### Finding the share of Sb replaced by As that gives Al3GaIn2Sb6 (Cm) a target volume per atom

For Al3GaIn2Sb6 (Cm), the share of Sb replaced by As is varied until the volume per atom reaches 25.802 Å³ within 0.300 Å³. All runs use r2SCAN in VASP. Calculations can be performed at 0, 16.7, 66.7, 83.3 and 100 % only.

The search starts at 100 %, where the result is 24.582 Å³.

With the first run at an end of the range and its value too low, only one direction is left to explore. The workflow continues with 83.3 %: 25.619 Å³. With this result inside the tolerance, the workflow finishes after two runs.